# Screening crystals of space group C2/m for a specified mean nearest-neighbour distance

Which of 9 crystals of space group C2/m has a mean nearest-neighbour distance of 2.34 Å, within 0.04 Å? To find out, the mean nearest-neighbour distance was calculated for one candidate after another with r2SCAN in VASP 6.6.1. The mean atomic mass was already available for all the candidates and is listed below.

```
candidate   mean atomic mass (u)
CdPb3Se4                   131.2
GaBiTe3                    132.3
Mg2Si2GeO8                  23.5
LaAlAg2O4                   55.7
ZrTiS4                      44.6
Al4GeO8                     23.7
AlGa2Sb3                    88.6
Cu3Ag                       74.6
Zr4Hf3N7                    71.3
```

The choice of candidates was guided by earlier results for crystals of space group C2/m, in which a higher mean atomic mass is mostly accompanied by a larger mean nearest-neighbour distance.

The first candidate is LaAlAg2O4, and its mean nearest-neighbour distance comes out as 2.02 Å. The result falls short of the target, so AlGa2Sb3 was chosen for its higher mean atomic mass (88.6 u). It gives 2.85 Å. Based on a straight line through the last two results, the mean atomic mass needed is about 68.4 u. The closest remaining candidate is Zr4Hf3N7 (71.3 u), giving 2.25 Å. The last two results give a linear estimate of about 73.9 u for the mean atomic mass. Among those left, Cu3Ag comes nearest at 74.6 u, and its result is 2.57 Å. The search therefore ended without a match. On the basis of the results so far and the rule guiding the search, the crystal being sought should have a mean atomic mass between 71.3 u and 74.6 u, yet none of the untried candidates falls within that range. The closest result was that of Zr4Hf3N7, at 2.25 Å.